## Finding the biaxial strain in the (0001) plane that gives CaSnBi2O6 (R-3) a target mean nearest-neighbour distance

Calculations with PBE, done in GPAW, are used to find the biaxial strain in the (0001) plane at which the mean nearest-neighbour distance of CaSnBi2O6 (R-3) comes to 2.1761 Å, within a tolerance of 0.0005 Å. For reference, the available settings are -1.5, -0.75, 0, +0.75 and +1.5 %, and no others.

Starting at -0.75 %, the calculation gives 2.1714 Å. The value so far is too low. Since stretching a crystal usually moves its atoms apart, the next run moves to 0 %, which gives 2.1737 Å. A linear estimate based on the two most recent runs points to about +0.78 %. Running at the nearest setting, +0.75 %, gives 2.1760 Å. This lies within the tolerance, so the search ends after three runs.